Among 12 crystals of space group Cm that contain selenium, we look for one with a volume per atom of 30.31 Å³, to within 0.40 Å³. Candidates are calculated one after another with PBEsol in VASP 6.6.1. For all candidates, the mean atomic mass is known in advance:

```
candidate      mean atomic mass (u)
Ti2FeTe3Se                     87.6
Ti2NiSe2S2                     53.8
ZnGaCuSe3                      72.6
Zn6Te5Se                       92.4
ZnCd4HgTe3Se3                 111.3
Cd4HgTe2Se3                   114.2
Zn3CdHg2Se6                    98.6
In4HgSb4Se                    122.6
CdSnPbSe3                     112.5
Zn4CdSeS4                      58.1
Zn5SeS4                        53.4
CaCu2SiSeS3                    46.3
```

Earlier results for crystals of space group Cm that contain selenium show that those with a higher mean atomic mass mostly have a larger volume per atom. This guides the choice of the next candidate.

1. The calculation for Zn4CdSeS4, the first candidate, gives 20.87 Å³.
2. Too low, so we move to a higher mean atomic mass. For CdSnPbSe3, with 112.5 u, the result is 25.74 Å³.
3. The value falls short of the target. A crystal with a higher mean atomic mass is next, In4HgSb4Se with 122.6 u, and it gives 33.65 Å³.
4. From a straight line through the two latest results, the target lies at a mean atomic mass of roughly 118.3 u. We take Cd4HgTe2Se3, with 114.2 u, and obtain 30.65 Å³.

This is the crystal sought. It was found after four runs.